### Search among crystals of space group Immm for a crystal with a given formation energy

Which of 12 crystals of space group Immm has a formation energy of -2.5216 eV/atom within 0.1000 eV/atom? The formation energy is calculated with PBEsol in VASP, one candidate at a time.

Values of mean nearest-neighbour distance for all candidates, taken from earlier calculations, are as follows.

```
candidate   mean nearest-neighbour distance (Å)
Ti2Nb3CN4                                2.1470
SiGeSn6O16                               1.9413
Hg2SnS3                                  2.7490
YSc4N5                                   2.2384
ZrTi2C3                                  2.1777
Al6Co2Pt                                 2.4393
Tl2BiAsCl8                               2.6252
Si6GeSnO16                               1.7926
TiSi3O8                                  1.7889
SnPb2S3                                  2.9022
HfTi3O8                                  1.9573
Ag3H2S                                   2.0636
```

Previous results for crystals of space group Immm link a larger mean nearest-neighbour distance mostly to a higher formation energy, and the choice is based on this.

For the first candidate, TiSi3O8, the formation energy is -2.8362 eV/atom. Being too low, the result calls for a larger mean nearest-neighbour distance. SiGeSn6O16, with 1.9413 Å, gives -1.8572 eV/atom. Linearly, the last two results point to a mean nearest-neighbour distance of about 1.8379 Å. Among the remaining candidates, Si6GeSnO16 (1.7926 Å) is closest. It gives -2.4952 eV/atom. This is the crystal sought, and the search ends.